Adjusting pressure to reach a chosen elastic constant C11 in ZrGeO4 (I4_1/a)

Goal: an elastic constant C11 of 446.8 GPa (within 4.0 GPa) for ZrGeO4 (I4_1/a), to be reached by adjusting the pressure. All runs used PET-OMAD-S in UPET. Settings available for the runs: 0, 5, 10 and 15 GPa. Nothing in between could be run.

Run 1 was made at 5 GPa and gave 422.3 GPa. Since the value was too low and one run gave no direction, the next run was placed at 10 GPa. Result: 448.8 GPa. At 10 GPa the value was 448.8 GPa, close enough to 446.8 GPa. The search ended after two runs.